# Mean nearest-neighbour distance of Pd2Si (P6_3/mmc) as a function of pressure

At which pressure does the mean nearest-neighbour distance of Pd2Si (P6_3/mmc) reach 2.5338 Å, within 0.0030 Å? Calculations with r2SCAN in VASP 6.6.1 answer this. The data set covers 0, 5, 10, 15 and 20 GPa and no other settings.

First run: at 15 GPa, 2.4838 Å. So far the result is too low. We know that pressure usually brings the atoms closer together. This points to 5 GPa, which gives 2.5194 Å.

A straight line through the last two runs reaches the target at about 1.0 GPa. The nearest available setting is 0 GPa. It gives 2.5324 Å. The target is met within the tolerance. The search ends after three runs.